Which pressure gives Ti5Te4 (I4/m) a mean nearest-neighbour distance of 2.7337 Å, to within 0.0030 Å? We find out by calculating with PET-OMat-S in UPET 0.3.1. The settings we can actually compute are 0, 2, 4 and 8 GPa, and that is the full list.

At 0 GPa, our first calculation gives 2.7995 Å.

Right now we are too high. Here the physics helps: pressure usually brings the atoms closer together. That points us to 2 GPa, which gives 2.7842 Å.

A straight line through our last two results says about 8.6 GPa. We pick 8 GPa, the setting nearest to it, and get 2.7347 Å.

We are within the tolerance now, so we can stop. In total it takes three runs.

The table below lists every run from above, in the order we ran them.

| pressure (GPa) | mean nearest-neighbour distance (Å) |
|---|---|
| 0 | 2.7995 |
| 2 | 2.7842 |
| 8 | 2.7347 |